Which of 10 crystals of space group P6/mmm has a volume per atom of 19.1 Å³ within 0.4 Å³? Volume per atom is calculated one candidate at a time with PET-OMat-S in UPET 0.3.1.

Known mean atomic mass of each candidate:

| candidate | mean atomic mass (u) |
|---|---|
| Mg2ReB6 | 33.30 |
| ZrTi3B8 | 26.78 |
| YGe2 | 78.06 |
| CaZrNi10 | 59.85 |
| ZrCo6Ge6 | 67.74 |
| YRu3Sn2 | 104.92 |
| NaAu2 | 138.98 |
| La2Zn3Pd4Ge3 | 93.13 |
| ZrCo3P2 | 55.00 |
| YSi2 | 48.36 |

In earlier results for crystals of space group P6/mmm, mean atomic masses and volumes per atom mostly rise together: a higher mean atomic mass usually means a larger volume per atom. This guides the choice.

First candidate: YRu3Sn2, 19.7 Å³. The value is above the target, so the next candidate has a lower mean atomic mass. This is La2Zn3Pd4Ge3 (93.13 u), which gives 18.9 Å³. Match found after two runs: this crystal meets 19.1 Å³ within tolerance.